## Selection of crystals that contain cadmium by formation energy

The target is a formation energy of -0.73 eV/atom, with a tolerance of 0.04 eV/atom. The candidates are 11 crystals that contain cadmium. The formation energy comes from PBE calculations in GPAW, one crystal at a time. Each candidate is listed below with its mean atomic mass, which is already known.

| candidate | structure | mean atomic mass (u) |
|---|---|---|
| MnCdNiAg | P4mm | 83 |
| Zn2CdHgTe4 | Cm | 119 |
| Cd2Bi | P6/mmm | 145 |
| Li3Cd3Ag6Sn4 | Cm | 93 |
| Zn3Cd2Se2S3 | Cm | 68 |
| Cd4SiSnO8 | F-43m | 52 |
| ZnCd2SeS2 | Imm2 | 72 |
| MgZnCdSe3 | P3m1 | 73 |
| Cd3HgSe2S2 | Pm | 95 |
| ZnCd2TeS2 | Imm2 | 80 |
| Cd5HgTeSe2S3 | Pm | 95 |

Among crystals that contain cadmium, those with a higher mean atomic mass mostly have a higher formation energy. The search uses this as a guide.

Starting with ZnCd2SeS2 gives -0.68 eV/atom.

Too high. Zn3Cd2Se2S3 is chosen next for its lower mean atomic mass of 68 u. The result is -0.71 eV/atom.

That is close enough to -0.73 eV/atom. This crystal is the one looked for.